## Screening sheets that contain tellurium by interlayer binding energy

The task is to find which of 13 sheets that contain tellurium has an interlayer binding energy of 0.5019 J/m², within 0.0200 J/m². The interlayer binding energy is calculated for one candidate at a time with PBE+D3(BJ) in VASP 6.6.1.

We start from the layer spacing of the candidates, taken from earlier calculations and collected in the table below.

```
candidate,form,layer spacing (Å)
TiTeSe,"parallel, Se over Ti",6.497
GaInTe2,"parallel, Te over Ga",8.525
BiSbTeSe2,"parallel, Se over Se",10.729
BiSbTe3,"turned 180°, Te over Sb",10.280
MoTe2,"turned 180°, Te over a hollow",7.011
Pt2TeS,"turned 180°, S over Pt",6.594
GaTe,"turned 180°, Te over Te",9.096
SnTeSe,"parallel, Te over Se",7.112
ScInTe2S,"parallel, S over Te",10.209
Sb2TeSeS,"turned 180°, Te over Sb",9.669
BiAsTeSe2,"parallel, Te over Bi",9.789
HfTeSe,"turned 180°, Te over Te",6.472
Pt2TeSe,"parallel, Se over Pt",6.875
```

For sheets that contain tellurium, earlier results suggest that the interlayer binding energy is mostly lower when the layer spacing is larger. The choice of candidates follows this trend. The search begins with Sb2TeSeS, whose interlayer binding energy is 0.3834 J/m². The target lies above this result, so the search continues with GaInTe2, which has a smaller layer spacing of 8.525 Å. It yields 0.3023 J/m². The result for GaInTe2 moved away from the target, against the rule of thumb, so the layer spacing is not all that counts. The search goes on. Since the value is too low, we pick Pt2TeSe, whose layer spacing is smaller at 6.875 Å. The calculation gives 0.6948 J/m². Since the value is too high, we pick SnTeSe, whose layer spacing is larger at 7.112 Å. The calculation gives 0.2332 J/m². The result is below the target. We move to a crystal with a smaller layer spacing, MoTe2 at 7.011 Å, and obtain 0.4931 J/m². That settles it after five runs: this crystal is the one we were looking for.